The volume per atom of Y2TaNbO8 (C222) is to be brought to 14.996 Å³, within 0.004 Å³, by a suitable choice of strain along [001] under uniaxial stress. The calculations use PBE in VASP. Calculations can be run only at the settings -1.2, 0, +1.2 and +2.4 %, so the answer has to be taken from among these values.

The search starts at 0 %, with a result of 14.966 Å³. It is known that stretching a crystal usually gives it more volume. As the value obtained so far is too low, the search moves to +2.4 %, and the result there is 15.022 Å³.

Drawing a straight line through the two latest points puts the target at roughly +1.3 %. At +1.2 %, the nearest available setting, the result is 14.995 Å³. This is within the tolerance of the target, so the search ends after three runs.